The aim here is to find the strain along [001] under uniaxial stress at which Fe2TeSe (Pmmn) has a volume per atom of 15.815 Å³, within 0.010 Å³, using PBEsol calculations in VASP. No intermediate settings are available, as runs are limited to -2.4, -1.6, -0.8 and 0 %.

At 0 %, the initial run yields 15.953 Å³. At this point the result is too high. It is known that stretching a crystal usually gives it more volume, so the search moves to −0.8 %, obtaining 15.885 Å³. A straight line through the last two runs reaches the target at about −1.62 %. The nearest available setting is −1.6 %, which gives 15.819 Å³. The result is close enough to 15.815 Å³, and the search stops here after three runs.